Sought is a crystal among 10 films that contain lead whose ionisation energy lies within 0.1 eV of 5.5 eV. Calculations use HSE06@PBE in GPAW, one candidate after another. The crystal structures were relaxed beforehand with another method, r2SCAN.

From earlier calculations, the candidates have the band gaps shown in the table.

| candidate | crystal structure | film | band gap (eV) |
|---|---|---|---|
| ZnPbSeS(10-10) | P6_3mc | 6.8 Å | 2.73 |
| PbF2(001) | Pnma | 15.3 Å | 5.62 |
| ZnPbS2(11-20) | R3m | 5.8 Å | 2.50 |
| PbSnS2(010) | Amm2 | 4.1 Å | 2.07 |
| SnPbTeSe(11-20) | R3m | 8.8 Å | 1.30 |
| HgPbS2(11-20) | R3m | 6.1 Å | 2.12 |
| Pb3Se2S(11-20) | P-3m1 | 8.5 Å | 1.75 |
| PbS(110) | rock salt | 12.5 Å | 1.70 |
| PbCl2(010) | Pnma | 9.0 Å | 4.54 |
| PbSe(001) | rock salt | 9.2 Å | 1.24 |

For films that contain lead, earlier results suggest that a larger band gap mostly comes with a higher ionisation energy. The candidates are picked with this in mind.

The first candidate is PbS(110), with an ionisation energy of 4.9 eV.

Too low. Next is ZnPbS2(11-20), chosen for its larger band gap of 2.50 eV, and it gives 5.9 eV.

Drawing a straight line through the last two results gives a band gap of about 2.18 eV for the target. Next, then, is HgPbS2(11-20) (2.12 eV), with 5.9 eV.

Since the value is too high, the search moves to a smaller band gap. The choice is Pb3Se2S(11-20) (1.75 eV), which gives 5.0 eV.

The straight line through the last two points meets the target at a band gap near 1.96 eV. The candidate closest to this is PbSnS2(010) (2.07 eV): 5.5 eV.

Match found. The search is complete after five runs.